At what pressure is the band gap of MnBr2 (C2/m) equal to 1.34 eV, within 0.02 eV? We answer with WC runs in GPAW 26.7.0. All crystal structures had first been relaxed with rev-vdW-DF2. Only the settings 0, 1.5, 3 and 4.5 GPa can be used for runs.

Run 1, at 0 GPa, gives 1.58 eV. Since the first run sat at the end of the range and came out too high, the search can move in one direction only. Step: 1.5 GPa, giving 1.45 eV. Drawing a straight line through the last two points puts the target near 2.8 GPa. We run the nearest setting, 3 GPa, and get 1.34 eV. This is within the tolerance, and the search stops here, after three runs.